Finding the right pressure for the maximum zone-centre phonon frequency without LO shift of NbNiSi (half-Heusler)

In this part we want to find the pressure at which the maximum zone-centre phonon frequency without LO shift of NbNiSi (half-Heusler) reaches 318.2 cm⁻¹, within 0.9 cm⁻¹. To answer this we ran calculations with LDA in GPAW. Only the settings 0, 1.5, 3, 4.5 and 6 GPa were possible for the runs.

The first run, at 0 GPa, gives 314.1 cm⁻¹.

The value from the first run, at the extreme setting, was too low. With only one direction left to go, we moved on to 1.5 GPa. This run gave 318.7 cm⁻¹. This meets the target of 318.2 cm⁻¹ within the tolerance, which ends the search.